# Finding the biaxial strain in the (010) plane at which BaCa3O4 (C2/m) reaches a target density

To find the biaxial strain in the (010) plane at which the density of BaCa3O4 (C2/m) is 4.273 g/cm³, within 0.007 g/cm³, I ran a series of calculations with PBE+D3(BJ) in CP2K. The settings open to us are -2.25, -1.5, -0.75 and 0 %, and no other values can be run.

I started at 0 % and got 4.188 g/cm³.
Since the value was too low and stretching a crystal usually lowers its density, the sensible next step was -0.75 %. It gave 4.233 g/cm³.
The last two runs, joined by a straight line, point to about -1.42 %. I ran the nearest setting available, -1.5 %, which came out at 4.277 g/cm³.
Since this lies within the tolerance, the search was complete after three runs.

For reference, the table below lists every run from above in the order it was done.

```
strain (%)  density (g/cm³)
0                     4.188
-0.75                 4.233
-1.5                  4.277
```